# A step-by-step screen of crystals of four elements for a wanted reflectance at 589 nm

The task is to pick out, from 9 crystals of four elements, one that has a reflectance at 589 nm of 32 % within 1 %. We calculate the reflectance at 589 nm for a single candidate at a time with r2SCAN, run in VASP.

The table below lists the minimum direct gap of all candidates, taken from calculations done earlier.

```
candidate   structure  minimum direct gap (eV)
BaSrSb2O6          Cm                    2.033
CdCu2SiTe4      I-42m                    0.740
CuCNO          P6_3mc                    1.737
BaTa2Bi2O9     I4/mmm                    2.929
GaInAg2S4       I-42m                    0.855
Li8GeSnO8        Amm2                    3.938
LaAl2BiO6       P-3m1                    2.982
ZrGe2SnO6      P4/mmm                    1.932
ScTaSn2O6       Fm-3m                    2.220
```

For crystals of four elements, earlier results suggest that a larger minimum direct gap usually goes together with a lower reflectance at 589 nm. This gives us a useful hint about which candidate to try next.

For GaInAg2S4, the first candidate, the result is 21 %. Since the result is too low, the next candidate should have a smaller minimum direct gap. CdCu2SiTe4, at 0.740 eV, gives 31 %. That is close enough to 32 %, which makes this crystal the one we wanted. We needed two runs to find it.